Among 10 crystals that contain magnesium, we seek one whose elastic constant C13 equals 43.05 GPa within 2.00 GPa, evaluating the candidates one after another with SevenNet-0 in SevenNet 0.13.0. Earlier calculations provide the mean nearest-neighbour distance for every candidate, as summarised below.

| candidate | mean nearest-neighbour distance (Å) |
|---|---|
| MgPd2Sn2 (P4/nmm) | 2.7550 |
| MgSiO3 (R-3) | 1.8272 |
| K2MgH4 (I4/mmm) | 2.2396 |
| Mg6ZnS7 (R-3m) | 2.5997 |
| Mg5HgO6 (P-6m2) | 2.0835 |
| MgPtO2 (R-3m) | 1.9716 |
| Mg2GaAgS4 (I-42m) | 2.3853 |
| Mg3Te2Se (I-4m2) | 2.7136 |
| MgTiO3 (R-3) | 1.9156 |
| MgCuO2 (P-6m2) | 2.0516 |

Earlier results for crystals that contain magnesium show that those with a larger mean nearest-neighbour distance mostly have a lower elastic constant C13, and this guided the choice of candidates.

For the first candidate, MgTiO3, the calculation gives 90.86 GPa.

The result is above the target, so Mg6ZnS7, with a larger mean nearest-neighbour distance of 2.5997 Å, is calculated next and gives 42.50 GPa.

That places it within the tolerance, and the search concludes after two runs.